# Setting the mean nearest-neighbour distance of Ga4Sb2AsP (Cm) by shear strain between [001] and [010]

For Ga4Sb2AsP (Cm), we look for the shear strain between [001] and [010] that brings the mean nearest-neighbour distance to 2.453 Å, to within 0.001 Å, using PBEsol calculations in VASP. Runs can be done only at 0, +2.25, +4.5 and +6.75 %, and at no other settings.

The search opens with a run at 0 %. The result is 2.455 Å. Run one used an extreme setting, and its value was too high. That leaves settings on one side only, and +4.5 % comes next, giving 2.450 Å. The last two runs, joined by a straight line, suggest about +1.8 %. At +2.25 %, the nearest setting on offer, the result is 2.453 Å. That is within tolerance of the target, so the search stops here after three runs.

The table below lists every run described above, in the order in which it was made.

```
strain (%)	mean nearest-neighbour distance (Å)
0	2.455
4.5	2.450
2.25	2.453
```